The aim of this part of the work was to locate the biaxial strain in the (001) plane for which the volume per atom of SiC7 (P-43m) equals 7.069 Å³ within a tolerance of 0.010 Å³. The calculations were carried out with PBEsol in VASP 6.6.1. Since runs are possible only at 0, +0.8, +1.6 and +2.4 %, the answer is restricted to these values.

An initial calculation at 0 % yields 6.810 Å³.

It is known that stretching a crystal usually gives it more volume. As the current result was too low, this pointed to +1.6 % as the next setting, and the run there gave 6.980 Å³.

The straight line defined by the last two results crosses the target at approximately +2.44 %, so the next run was made at +2.4 %, the nearest available setting. It yields 7.065 Å³.

The result is thus within the tolerance, and the search concluded after three runs in total.